Calculations with PBEsol, performed in Quantum ESPRESSO 7.5, were used to establish at which pressure the lattice parameter a of TlPbI2Cl (P4/mmm) came to 6.15 Å within a tolerance of 0.03 Å. The calculations were restricted to 0, 1.5, 3 and 4.5 GPa, and no other settings were available.

At 0 GPa, the initial calculation yielded 6.23 Å.

The current value was too high, and because pressure usually shortens the lattice parameters, the search turned to the side this implied. At 3 GPa the result was 5.99 Å.

A linear estimate from the last two runs placed the target near 1.0 GPa. The run was made at the closest available setting, 1.5 GPa, and gave 6.10 Å.

The search ended without a setting inside the tolerance. Results at the adjacent settings 0 GPa and 1.5 GPa bracketed the target of 6.15 Å, with 1.5 GPa the closer at 6.10 Å. Interpolating linearly, the target would have been reached at roughly 0.9 GPa.

The runs described above are listed below in the order in which they were made.

| pressure (GPa) | a (Å) |
|---|---|
| 0 | 6.23 |
| 3 | 5.99 |
| 1.5 | 6.10 |